## Adjusting the share of N replaced by P to obtain a chosen lattice parameter a for BN (Fmm2)

The aim is to find the share of N replaced by P at which the lattice parameter a of BN (Fmm2) reaches 3.17 Å, within 0.03 Å. Calculations with LDA in GPAW are used to answer this. Only the settings 0, 25, 50, 75 and 100 % were available for the runs.

At 75 %, the first calculation gives a value of 3.03 Å.

To learn which way the value moves, a second run is made at 25 %, since the result so far is too low. This run gives 2.67 Å.

A straight line through the last two runs reaches the target at about 94 %. The nearest available setting is 100 %, which gives 3.19 Å.

The value is close enough to the target, and the search ends after three runs.